### Adjusting the biaxial strain in the (11-20) plane to obtain a target mean nearest-neighbour distance for NaNbS2 (P6_3/mmc)

We searched for the biaxial strain in the (11-20) plane that brought the mean nearest-neighbour distance of NaNbS2 (P6_3/mmc) to 2.519 Å, within 0.004 Å, using PBEsol calculations performed with Quantum ESPRESSO. The grid of settings comprised -3, -1.5, 0, +1.5 and +3 % only.

The search began at 0 %, where the value was 2.562 Å. The result was too high. It is known that stretching a crystal usually moves its atoms apart. The search therefore moved to -1.5 %, and this run gave 2.539 Å. A straight line through the last two runs reached the target at about -2.8 %. The nearest available setting was -3 %, which gave 2.517 Å. This agreed with the target of 2.519 Å within the tolerance, and no more runs were needed after three runs.